The aim is to find, among 11 crystals that contain arsenic, one with a band gap of 2.1 eV, within 0.1 eV. Candidates are calculated one by one with r2SCAN in VASP. Structures come from a prior relaxation with r2SCAN+D3(BJ).

For guidance, the mean atomic mass of each candidate is given here.

\begin{tabular}{lrr}
\hline
candidate & structure & mean atomic mass (u) \\
\hline
W4As4I3Br & Pm & 124.64 \\
As3PS6 & Pm & 44.81 \\
As2S3 & P2\_1/c & 49.20 \\
SnAsBr & P3m1 & 91.18 \\
W2As2IBr & Pm & 120.72 \\
GeAsSe & Pnna & 75.51 \\
Al3B5As8 & P3m1 & 45.90 \\
TiZnAs2S8 & C2 & 43.30 \\
W4As4IBr3 & Pm & 116.81 \\
As3H5O10 & P-1 & 21.66 \\
SnPbAs2 & R3m & 118.94 \\
\hline
\end{tabular}

The choice draws on earlier results for crystals that contain arsenic: there, a higher mean atomic mass usually comes with a smaller band gap.

The first run, on As3H5O10, yields 4.1 eV. Too high, so the search moves to a higher mean atomic mass and takes SnAsBr (91.18 u), which yields 0.6 eV. Drawing a straight line through the two latest points gives a mean atomic mass near 61.39 u, so As2S3 (49.20 u) is next. It gives 2.1 eV. This crystal is the one sought, and the search ends.